The aim here is to find the biaxial strain in the (11-20) plane that gives Si3N4 (P31c) a minimum direct gap of 4.609 eV within 0.007 eV. All calculations were done with PBEsol in the unnamed code. Only -1, -0.5, 0, +0.5 and +1 % can be used as settings.

The first run, at +1 %, gives 4.644 eV. First run: an extreme setting, and the value is too high. There is nothing further out in that direction, so the search moves the other way. 0 % gives 4.613 eV. This falls within the tolerance, which ends the search after two runs.